### Search over pressure for a target Young's modulus of NaAlSi (P4/nmm)

Runs with PET-OMAD-S in UPET were carried out on NaAlSi (P4/nmm) to find the pressure that gives a Young's modulus of 71.4 GPa, within 1.0 GPa. The choice of setting is confined to 0, 2, 4 and 6 GPa, as runs cannot be performed anywhere else.

A first run was made at 0 GPa, giving 54.5 GPa. The first run was made at an end of the available range, and the value obtained was too low. Only settings on one side therefore remain, and 2 GPa is used next. A value of 63.8 GPa is obtained. Drawing a straight line through the last two results gives about 3.6 GPa for the target. At 4 GPa, the nearest setting available, 71.4 GPa was found. The result lies within the tolerance of the target, and no further runs are made. In total, three runs were required.